### A target electronic permittivity among crystals that contain zinc

Which of 11 crystals that contain zinc has an electronic permittivity of 5.88, within 0.08? The electronic permittivity is calculated with PBEsol in VASP 6.6.1, one candidate at a time. Each candidate's band gap is already known from past calculations. The table gathers them in one place.

| candidate | structure | band gap (eV) |
|---|---|---|
| Zn2BeSeS2 | Imm2 | 2.553 |
| Mg3ZnSe4 | Cm | 2.006 |
| Zn3Al3AsP2S3 | Cm | 1.695 |
| MgZnTeSe | P3m1 | 1.588 |
| MgZnSe2 | P6_3mc | 1.560 |
| ZnIn2S4 | I-4 | 1.532 |
| ZnSnBi2O6 | R3 | 3.018 |
| Cs2MgZnF6 | Fm-3m | 5.381 |
| Mg2Zn3SeS4 | I-4m2 | 2.300 |
| Mg2Zn2CdTe5 | Imm2 | 1.359 |
| HfZnGa2N4 | I-42m | 2.186 |

For crystals that contain zinc, the band gap and the electronic permittivity tend to move in opposite directions. Earlier results show that a larger band gap mostly means a lower electronic permittivity. The search follows that hint. The search opens with MgZnTeSe. Its electronic permittivity is 6.60. That is too high, so the next candidate should have a larger band gap. The choice is HfZnGa2N4, whose band gap is 2.186 eV. It gives 6.46. This is above the target. A candidate with a larger band gap should help, and Zn2BeSeS2 has one, at 2.553 eV. Its result is 6.18. The last two results define a straight line. It reaches the target at a band gap of roughly 2.946 eV. ZnSnBi2O6, at 3.018 eV, is the nearest candidate left, and it gives 6.09. The result is too high. The next pick is Cs2MgZnF6, with a larger band gap of 5.381 eV. It returns 2.62. What the search needed was a crystal with a band gap between 3.018 eV and 5.381 eV. Both the results so far and the rule guiding the search point to that range. Among the candidates not yet tried, none lies inside it. ZnSnBi2O6 came nearest, with 6.09.